# A target density among crystals of space group Amm2

This section searches 10 crystals of space group Amm2 for one with a density of 5.66 g/cm³, to within 0.20 g/cm³. Candidates are calculated one at a time with SevenNet-l3i5 in SevenNet. For all candidates the mean atomic mass is available in advance, as shown below.

| candidate | mean atomic mass (u) |
|---|---|
| BaSrZr2O6 | 50 |
| MgTa2SnO8 | 53 |
| V3Rh5 | 83 |
| ZrTaSi4 | 64 |
| MnFeNi9Pt | 70 |
| MgNb2SnO8 | 38 |
| K2NbSbO6 | 39 |
| MnFe6Co | 56 |
| Ba3ZrHfSnO9 | 63 |
| MgV2SnO8 | 31 |

The choice was guided by a trend seen in earlier results for crystals of space group Amm2, namely that a higher mean atomic mass mostly comes with a higher density. For MnFe6Co, the first candidate, the density is 8.18 g/cm³. The value exceeds the target, and the search therefore moves to a lower mean atomic mass. For MgNb2SnO8, with a mean atomic mass of 38 u, the result is 4.38 g/cm³. A straight line through the last two results puts the target at a mean atomic mass of about 44 u. Of the remaining candidates, K2NbSbO6 comes nearest, with 39 u, and it gives 4.87 g/cm³. Since the result lies below the target, the next candidate should have a higher mean atomic mass. This is BaSrZr2O6, with 50 u, and its calculation gives 5.53 g/cm³. Since this lies within the tolerance, the crystal in question is the one sought, and the search stops after four runs.